**Which of the crystals of four elements has the wanted effective electron mass**

The search covers 14 crystals of four elements. Goal: an effective electron mass of 1.1 mₑ, within 0.1 mₑ. Each candidate is run separately with RPBE in SIESTA. Before these calculations, all structures had been relaxed with PBE.

Below, the band gap of each candidate, taken from earlier calculations.

```
candidate    structure  band gap (eV)
ScNbGe2O6         Amm2          2.905
LaYSc2O6        P4/mmm          2.634
Mg2GeSnO6           R3          3.017
Al2B2PN3            Cm          1.756
SiGe2Sn3N8          Pm          0.955
Al2Ga2InSb5         Cm          0.355
Li4TiS3O        Cmc2_1          1.811
CsLaNb2O7       P4/mmm          1.549
HfAl2PbO6         Imm2          3.071
Y2Al3BN6          P3m1          1.232
ZnCdPb6Se8        P2/m          0.621
ZrSnPb2O6         P4mm          2.129
SrZrAl2O6         Imm2          3.481
Ca2TaSbO6         I4/m          1.698
```

For crystals of four elements, a larger band gap has mostly come with a larger effective electron mass in earlier results, and the choice uses this.

Starting with Al2B2PN3 gives 0.5 mₑ. To bring the value up, the next candidate has a larger band gap: LaYSc2O6 (2.634 eV). It returns 0.7 mₑ. Too low. A crystal with a larger band gap comes next: Mg2GeSnO6, at 3.017 eV. It gives 0.3 mₑ. The result for Mg2GeSnO6 moved away from the target, against the rule of thumb. Band gap is not all that counts. To bring the value up, the next candidate has a larger band gap: SrZrAl2O6 (3.481 eV). It returns 1.3 mₑ. Linear estimate from the last two results: a band gap near 3.388 eV. Of the remaining candidates, HfAl2PbO6, at 3.071 eV, comes nearest. Result: 1.2 mₑ. This is the crystal that was looked for.